# Matching a target density of states near the Fermi level within crystals that contain oxygen

Among 9 crystals that contain oxygen we look for a crystal whose density of states near the Fermi level is 0.914 states/eV per atom to within 0.030 states/eV per atom. Each candidate is calculated separately with LDA, using VASP. All calculations used structures previously relaxed with PBE+D3(BJ).

The search is guided by the mean atomic mass, which is known for all candidates:

```
candidate  structure  mean atomic mass (u)
SnO           P4/nmm                 67.35
ZnCu3O4         I4mm                 40.00
Ti3Te2O4       P-3m1                 51.42
CoO2       CdI2 type                 30.31
CuO2            Cmcm                 31.85
Nb2SeO3         P3m1                 52.13
Sr2CuI2O2     I4/mmm                 74.94
AgO2            Cmcm                 46.62
CuSnO2        P4/nmm                 53.56
```

For crystals that contain oxygen, earlier results suggest that a higher mean atomic mass usually comes with a lower density of states near the Fermi level, so the choice follows that trend.

1. The search begins with Ti3Te2O4, and the result is 0.547 states/eV per atom.
2. The last value is too low. Choosing a lower mean atomic mass leads to CoO2, with a mean atomic mass of 30.31 u, which gives 0.912 states/eV per atom.

This matches the target of 0.914 states/eV per atom within the tolerance. The crystal sought has been found.